# Finding the pressure that gives BaZr2SnO6 (P4/mmm) a target mean nearest-neighbour distance

The aim of this search is to find the pressure at which the mean nearest-neighbour distance of BaZr2SnO6 (P4/mmm) reaches 2.270 Å, within 0.002 Å. Each run is a MACE-MPA-0 calculation in MACE. No run can be made at settings other than 0, 2, 4 and 8 GPa.

A first run is made at 0 GPa. It gives 2.280 Å.

Because pressure usually brings the atoms closer together, and the value so far is too high, the workflow moves to 2 GPa. This run gives 2.271 Å. This result is within the tolerance, so the search ends here.